Which biaxial strain in the (0001) plane gives ZnCdSe2 (R3m) a volume per atom of 25.83 Å³, within 0.09 Å³? We find out by calculation with PBEsol in GPAW 26.7.0. Runs are available only at 0, +1.5, +3 and +4.5 %.

At 0 %, the first run yields 25.09 Å³. At this point the value is too low. A known fact helps here: stretching a crystal usually gives it more volume. It points the search toward +1.5 %. The value for +1.5 % is 25.55 Å³.

Draw a straight line through the last two results. It meets the target near +2.4 %. We run the nearest setting, +3 %, and get 26.02 Å³. The search ends without a match. Settings +1.5 % and +3 % sit next to each other. Their results enclose 25.83 Å³. Neither is close enough. The best run is +3 %, giving 26.02 Å³. A linear estimate places the target at about +2.4 %.